Goal: find the pressure that gives KTaO3 (cubic perovskite) a density of 7.19 g/cm³, to within 0.03 g/cm³. Method: PBEsol in VASP 6.6.1. Runs are possible only at 0, 5, 10, 15 and 20 GPa.

First run: 0 GPa. Result: 7.01 g/cm³. So far the value is too low. Physics helps here: pressure raises the density. The next run therefore uses 5 GPa and gives 7.17 g/cm³. The result lies within the tolerance, so the search is over.